**Controlling the density of HfPbO3 (cubic perovskite) with the pressure: a worked exercise**

Our target is a density of 10.49 g/cm³ for HfPbO3 (cubic perovskite), with a tolerance of 0.02 g/cm³. The quantity to vary is the pressure. Calculations are done with PBE in CP2K. The allowed settings are 0, 2, 4 and 6 GPa, and no others.

Start with a run at 0 GPa. This gives 10.13 g/cm³. Physics helps here: pressure raises the density. The current value is too low. So we move to 4 GPa. Its result is 10.37 g/cm³. A linear estimate from the last two runs gives about 6.0 GPa. The nearest setting we can use is 6 GPa. There the value is 10.48 g/cm³. This lies within the tolerance, so we are done.